This search varies the pressure for SnTeS (P3m1). The target volume per atom is 24.85 Å³, within 0.10 Å³. Each run is a calculation with PBE+D3(BJ) in VASP. The available settings are 0, 2, 4 and 6 GPa. No other setting can be run.

The search starts at 0 GPa. The result is 26.12 Å³. The value so far is too high. Since pressure lowers the volume per atom, the next setting is 2 GPa. It gives 24.87 Å³. This is within the tolerance. The search ends.